The aim was to identify which of 10 crystals that contain nitrogen had a band gap of 4.7 eV within 0.1 eV. Candidates were calculated one after the other with HSE03 in the unnamed code. The calculations were carried out on structures relaxed with r2SCAN.

The mean atomic mass, already known for every candidate, is listed in the following table.

```
candidate,structure,mean atomic mass (u)
CdCN2,R-3m,38.11
Al2GaB3N6,P3m1,20.01
Y4AlGaN6,Cm,44.70
Sc4InN5,I4/mmm,36.47
AlGaPN,P3m1,35.42
Ga5As2P2N,R3m,57.44
La3Ta2N3O4,I-4m2,73.72
Sc3In2N5,Immm,43.45
AlGa2In3N6,Cm,49.58
ZnCdC2N4,R-3m,32.23
```

Previous results on crystals that contain nitrogen showed the mean atomic mass and the band gap mostly moving in opposite directions, those with a higher mean atomic mass having a smaller band gap. This guided the search.

We began with Y4AlGaN6, which gave 2.6 eV.

As the result was too low, Al2GaB3N6 followed, with a lower mean atomic mass of 20.01 u. It gave 4.7 eV.

The search among crystals ended here, as this candidate matched the target within the tolerance.